## Product of resistivity and mean free path across crystals of two elements: looking for a match

Using PBE in VASP, I compute the product of resistivity and mean free path of one candidate after another among 15 crystals of two elements until one is at 16.96 ×10⁻¹⁶ Ω m² to within 0.40 ×10⁻¹⁶ Ω m².

Here is the volume per atom of each candidate, as known from earlier work:

```
candidate,structure,volume per atom (Å³)
AgAu3,Cu3Au type,17.845
CoCu,WC type,11.519
NbAl,I4_1/amd,16.926
Co3B,P-3m1,9.562
IrSe2,rutile,21.278
AlCu,CsCl type,13.425
TaW2,P-3m1,16.727
TaMo,P4/nmm,16.910
CaPd,CsCl type,22.175
CoCu,P4/mmm,11.498
CoPd3,Cu3Au type,14.415
MgZr3,Cu3Au type,22.419
NiAs2,Pnnm,16.711
AuPd3,Cu3Au type,15.939
CuBi,NiAs type,21.969
```

Earlier results for crystals of two elements show that those with a larger volume per atom mostly have a larger product of resistivity and mean free path. I use this to choose the next candidate.

Starting with NbAl, I get a product of resistivity and mean free path of 13.22 ×10⁻¹⁶ Ω m².

That falls short, so I went to a larger volume per atom with IrSe2 (21.278 Å³): 10.77 ×10⁻¹⁶ Ω m².

The result for IrSe2 moved away from the target, against the rule of thumb, so the volume per atom is not all that counts. To bring the value up I chose CaPd, whose volume per atom of 22.175 Å³ is larger. Its result is 16.83 ×10⁻¹⁶ Ω m².

Close enough to 16.96 ×10⁻¹⁶ Ω m². This is the one.